**Which of the crystals of space group R3m reaches a chosen maximum zone-centre phonon frequency without LO shift**

Among 11 crystals of space group R3m, we seek a maximum zone-centre phonon frequency without LO shift of 658 cm⁻¹, allowing a deviation of 20 cm⁻¹. Calculations with SevenNet-l3i5 in SevenNet 0.13.0 proceed one candidate at a time.

The starting point is the mean nearest-neighbour distance of each candidate, which earlier calculations supply as follows.

| candidate | mean nearest-neighbour distance (Å) |
|---|---|
| NbWC | 2.13 |
| ZrSnPb2O6 | 2.15 |
| Li3SbTe3S | 2.55 |
| Zr2GaNi8Ag | 2.53 |
| In2NiCu2Ag3 | 2.68 |
| AlInP2 | 2.43 |
| TiSiC2 | 1.95 |
| Fe2Co2Ni | 2.47 |
| In4SbAs2P | 2.67 |
| AlInAs2 | 2.54 |
| Ti2Ta5SiC6 | 2.23 |

The choice of the next candidate follows a trend seen in earlier results for crystals of space group R3m: a larger mean nearest-neighbour distance mostly comes with a lower maximum zone-centre phonon frequency without LO shift.

1. For Li3SbTe3S, our first candidate, the calculation yields 378 cm⁻¹.
2. Since the result falls short of the target, the next candidate has a smaller mean nearest-neighbour distance. We take ZrSnPb2O6 (2.15 Å) and find 734 cm⁻¹.
3. A straight line through the last two results puts the target at a mean nearest-neighbour distance of about 2.24 Å. Among the remaining candidates, Ti2Ta5SiC6 comes nearest (2.23 Å), and it gives 656 cm⁻¹.

This is the crystal the search looks for, and the search ends after three runs.